The task is to find the strain along [100] under uniaxial stress at which SnSiO4 (Cmmm) has a uniaxial stress of 6.07 GPa, to within 0.60 GPa. The uniaxial stress is calculated with PBE+D3 in SIESTA. We are restricted to runs at -1.6, -0.8, +0.8 and +1.6 %.

A first run is made at -1.6 %, and it gives -6.11 GPa. The value so far is too low. Since more stretching needs more tensile stress, the next setting to try is -0.8 %, which gives -3.03 GPa. The linear estimate from the last two runs is about +1.56 %. The closest setting we can use is +1.6 %, and there the result is 5.99 GPa. At +1.6 %, the value is 5.99 GPa, which meets the target of 6.07 GPa. The search took three runs.

The runs described so far are summarised in the following table, in the order they were made.

\begin{tabular}{lr}
\hline
strain (\%) & uniaxial stress (GPa) \\
\hline
-1.6 & -6.11 \\
-0.8 & -3.03 \\
1.6 & 5.99 \\
\hline
\end{tabular}